The density of Mg2TiO4 (P4_122) as a function of biaxial strain in the (001) plane

At which biaxial strain in the (001) plane does the density of Mg2TiO4 (P4_122) come to 3.66 g/cm³, within 0.01 g/cm³? We answer this with LDA calculations in Quantum ESPRESSO. Calculations are available only at -4.5, -3, -1.5 and 0 %.

We begin at -4.5 %, which gives 3.82 g/cm³. It is known that stretching a crystal usually lowers its density. As the result was too high, the search moved to -1.5 % and obtained 3.71 g/cm³.

The linear estimate from the last two runs places the target near -0.1 %. We run at 0 %, the closest available setting, and obtain 3.66 g/cm³. The target of 3.66 g/cm³ is thus met within the tolerance, and the search stops here.